Here is the search for a maximum gap near the Fermi level of 1.7 eV, within 0.1 eV, among 12 gallium-doped crystals that contain oxygen. The maximum gap near the Fermi level was calculated for one candidate at a time, with LDA in VASP. Here are the changes in volume per atom of the candidates, as known from previous calculations:

| candidate | crystal structure | defect | change in volume (%) |
|---|---|---|---|
| Si3GeO8 | C2/m | Ga-doped, cell of 36 atoms | 2.28 |
| MgZn2CdO4 | Pmm2 | Ga-doped, −3% biaxial strain in the (100) plane, cell of 32 atoms | −0.73 |
| ScAlO3 | R3c | Ga-doped, cell of 40 atoms | 1.19 |
| GeO2 | P4_2/mnm | Ga-doped, cell of 24 atoms | 1.22 |
| Mg2ZnO3 | P3m1 | Ga-doped, cell of 36 atoms | 0.89 |
| TiSnO4 | I-4m2 | Ga-doped, cell of 30 atoms | −1.63 |
| La2Si3O9 | P6_3/m | Ga-doped, cell of 28 atoms | 0.16 |
| GeSn3O8 | Immm | Ga-doped, cell of 24 atoms | −1.73 |
| Mg2SiGeO6 | R3 | Ga-doped, cell of 40 atoms | 1.89 |
| MgO | P4_2/mnm | Ga-doped, cell of 32 atoms | 0.96 |
| SrTiO3 | cubic perovskite | Ga-doped, cell of 40 atoms | 0.01 |
| SiO2 | I-42d | Ga-doped, +1% biaxial strain in the (001) plane, cell of 24 atoms | 3.05 |

Earlier results for gallium-doped crystals that contain oxygen show that those with a larger change in volume per atom mostly have a larger maximum gap near the Fermi level, and I used that to guide the choice.

The search began with Ga-doped Mg2SiGeO6, giving 4.6 eV. That is too high, so the next candidate had a smaller change in volume per atom: Ga-doped MgZn2CdO4, at −0.73 %. It gave 0.9 eV. A straight line through the last two results puts the target at a change in volume per atom of about −0.16 %. Of those left, Ga-doped SrTiO3 comes nearest with 0.01 %, and it gave 1.9 eV. No luck, I'm sorry to say. The search is done, and whilst the results and the guiding rule suggest a change in volume per atom somewhere from −0.73 % to 0.01 %, there isn't an untried candidate within those bounds. Of everything tested, Ga-doped SrTiO3 came nearest, at 1.9 eV.